Matching a target band gap within crystals of space group P2/m that contain nitrogen

This report follows a search among 17 crystals of space group P2/m that contain nitrogen. The target is a band gap of 0.926 eV within 0.060 eV, and we calculate each candidate with PBE in GPAW. We relax the crystal structures with PBEsol before these calculations. We already know the mean atomic mass of all candidates, as the following table shows.

| candidate | mean atomic mass (u) |
|---|---|
| HfTi2NbN4 | 52.89 |
| Sc2AlInN4 | 35.97 |
| HfTiNbWN4 | 69.89 |
| ZrTi2WN4 | 53.35 |
| Li4YNbN4 | 26.56 |
| YScAl2N4 | 30.48 |
| HfTiV2N4 | 48.03 |
| HfTi7N8 | 39.10 |
| HfTiTa2N4 | 80.54 |
| Sc3Ga2InN6 | 39.43 |
| Y2AlGaN4 | 41.32 |
| Li4ScNbN4 | 22.16 |
| Y2ScGaN4 | 43.56 |
| HfTiTaNbN4 | 69.53 |
| YGa2InN4 | 49.90 |
| Y2ScInN4 | 49.20 |
| ScInN2 | 46.95 |

Among crystals of space group P2/m that contain nitrogen, a higher mean atomic mass mostly goes with a smaller band gap, according to earlier results. The search uses this to pick candidates. For Y2ScGaN4, the first candidate, we get 0.522 eV. To bring the value up, we take YScAl2N4, a crystal with a lower mean atomic mass of 30.48 u. The result is 0.655 eV. We are below the target and move to a lower mean atomic mass: Li4ScNbN4, at 22.16 u, yields 0.939 eV. This crystal is the one the search looks for, so it ends here.